## The biaxial strain in the (001) plane that gives Sc5In2N7 (C2/m) a chosen volume per atom

For Sc5In2N7 (C2/m), the volume per atom depends on biaxial strain in the (001) plane. The aim is a value of 11.44 Å³, within 0.02 Å³. The calculations are done with r2SCAN in VASP 6.6.1. The settings at which a calculation may be performed are restricted to -2.25, -1.5, -0.75 and 0 %.

A first calculation at 0 % gives 11.82 Å³. So far the result was too high. It is known that stretching a crystal usually gives it more volume. That pointed to -1.5 % as the next setting. The run gave 11.57 Å³. A linear estimate puts the target near -2.28 %. The nearest setting available is -2.25 %. There the result is 11.44 Å³. This is within the tolerance. The search ends here.